# Notes on biaxial strain in the (001) plane and the target volume per atom of KSc3VP4 (P-43m)

Question: at which biaxial strain in the (001) plane does the volume per atom of KSc3VP4 (P-43m) reach 25.81 Å³, within 0.05 Å³? Calculations with LDA in VASP 6.6.1 are used to find out. Calculations are limited to -2.4, -1.2, 0, +1.2 and +2.4 %.

First run at +1.2 %: 26.00 Å³. Stretching a crystal usually gives it more volume. With the value too high, that points to -1.2 % as the next setting. Result: 25.54 Å³. The last two runs, joined by a straight line, put the target near +0.2 %. Next is 0 %, the nearest available, with 25.79 Å³. That is within the tolerance of the target, so the search stops here.

For reference, here is the full list of runs so far, oldest first.

| strain (%) | volume per atom (Å³) |
|---|---|
| 1.2 | 26.00 |
| -1.2 | 25.54 |
| 0 | 25.79 |